Finding the right electron affinity among films with (11-20) faces

The task: among 10 films with (11-20) faces, find one whose electron affinity is 1.57 eV, within 0.10 eV. We run PBEsol in VASP for one crystal at a time.

Earlier calculations give the band gap of each candidate. Here they are.

```
candidate         crystal structure    film  band gap (eV)
AlP(11-20)                 wurtzite   5.8 Å           1.23
K5Br2Cl3(11-20)                R-3m   4.5 Å           4.37
Ga4CdSb4S(11-20)                R3m   6.4 Å           0.27
GeTe(11-20)                     R3m  16.6 Å           0.55
ZnGeN2(11-20)                   R3m   9.6 Å           0.33
Ga2In3As5(11-20)                R3m   8.4 Å           0.97
AlIn4AsP4(11-20)                R3m   6.2 Å           0.55
ScInPN(11-20)                   R3m   7.5 Å           1.28
Al2InP3(11-20)                 P3m1   5.9 Å           0.53
KBiS2(11-20)                   R-3m   8.2 Å           2.03
```

Earlier results give us a rule of thumb for films with (11-20) faces. When the band gap is larger, the electron affinity is mostly smaller. This guides which candidate we try.

First up is Ga2In3As5(11-20), with an electron affinity of 3.98 eV. Too high. The next candidate should have a larger band gap. We choose K5Br2Cl3(11-20), whose band gap is 4.37 eV, and get 1.51 eV. The search is over after two runs: this crystal is the one we were looking for.